Which of 14 crystals that contain tin has a Fermi velocity of 10.479 ×10⁵ m/s, within 0.200 ×10⁵ m/s? The Fermi velocity was calculated with TPSS in VASP, one candidate at a time.

The mean nearest-neighbour distance of each candidate is known from earlier calculations and listed below.

| candidate | structure | mean nearest-neighbour distance (Å) |
|---|---|---|
| MnRh2Sn | Heusler | 2.703 |
| InPdSn2 | P-3m1 | 2.771 |
| AuSn2 | I4/mmm | 3.005 |
| PdSn | R-3m | 2.813 |
| SiGeSn2 | R3m | 2.609 |
| MnNi2Sn | Heusler | 2.592 |
| Hg2Sn | antifluorite | 3.027 |
| CuSn2 | I4/mmm | 2.854 |
| MgAuSn | half-Heusler | 2.804 |
| PdSn | CsCl type | 2.884 |
| LiAuSn2 | P-3m1 | 2.756 |
| MgZnSn | half-Heusler | 2.768 |
| MgAgSn | half-Heusler | 2.815 |
| Li2AuSn | F-43m | 2.818 |

The choice is guided by earlier results for crystals that contain tin. In these, crystals with a larger mean nearest-neighbour distance mostly also have a higher Fermi velocity. The first candidate is AuSn2, whose Fermi velocity comes out at 9.730 ×10⁵ m/s. The result lies below the target. We therefore moved to a larger mean nearest-neighbour distance and tried Hg2Sn (3.027 Å), which gives 10.352 ×10⁵ m/s. This crystal is the one we were looking for, so the search stops here.